At what share of Al replaced by Ga does the lattice parameter b of Al2SeS (single layer) reach 6.311 Å, within 0.004 Å? Calculations with CHGNet 0.3.0 in the chgnet package are used to answer this. Calculations are available only at 0, 25, 50, 75 and 100 %.

The search begins at 75 %, with a result of 6.416 Å. The value is above the target. Since a single run gives no direction, a second run follows at 25 %, with 6.301 Å.

The runs at 25 % and 75 % lie on either side of the target. At 50 %, between them, the value is 6.312 Å. The result lies within the tolerance, so the search stops here. By interpolation, the setting for exactly 6.311 Å is about 47.7 %.

The complete sequence of runs described above is given in the following table.

| share replaced (%) | b (Å) |
|---|---|
| 75 | 6.416 |
| 25 | 6.301 |
| 50 | 6.312 |